**Selecting among crystals that contain indium by minimum direct gap**

Which of 9 crystals that contain indium has a minimum direct gap of 1.475 eV, within 0.070 eV? The candidates were calculated one at a time with PBE+D3(BJ) in VASP 6.6.1 to answer this. The crystal structures used here had been relaxed beforehand with PBE. The candidates are listed below together with their mean atomic mass, known in advance.

```
candidate  structure  mean atomic mass (u)
In5AsP4         Imm2                    77
Al2InP3         P3m1                    44
GaIn2BP4          Pm                    54
AlGaIn2N4       P3m1                    48
Al2GaInP4         Cm                    45
ZnAlInO4         R3m                    39
Al2InP3       Cmc2_1                    44
AlInO3          R-3c                    38
Al2InN3        P-3m1                    35
```

Among crystals that contain indium, a higher mean atomic mass has mostly gone along with a smaller minimum direct gap in earlier results, which served as a guide in this search.

The first candidate is Al2InP3 (Cmc2_1), whose minimum direct gap comes out as 1.879 eV. Being too high, the result leads to AlGaIn2N4, a candidate with a higher mean atomic mass of 48 u. Its calculation gives 0.411 eV. A linear estimate based on the last two results suggests a mean atomic mass of about 45 u. The nearest remaining candidate is Al2GaInP4, at 45 u, with a result of 1.568 eV. No untried candidate lies in the range where the search now points. The results so far, read together with the guiding rule, indicate a mean atomic mass between 45 u and 48 u for the wanted crystal, and every candidate not yet computed lies outside it. The search therefore concludes here, with Al2GaInP4 at 1.568 eV as the closest result.